### Locating the number of layers that gives SnSe2 (CdI2 type) a chosen ionisation energy

This brief seeks the number of layers that brings the ionisation energy of SnSe2 (CdI2 type) to 6.461 eV within 0.008 eV, using HSE06 in VASP. All structures were relaxed with PBE+D3(BJ) before these calculations. No settings other than 1, 2, 3 and 5 layers are available for calculation.

A first run at 3 layers yields 6.426 eV.

As the value is too low and the direction is not yet known, the next run is at 2 layers. It yields 6.465 eV.

The result is close enough to the target, and no further runs are needed.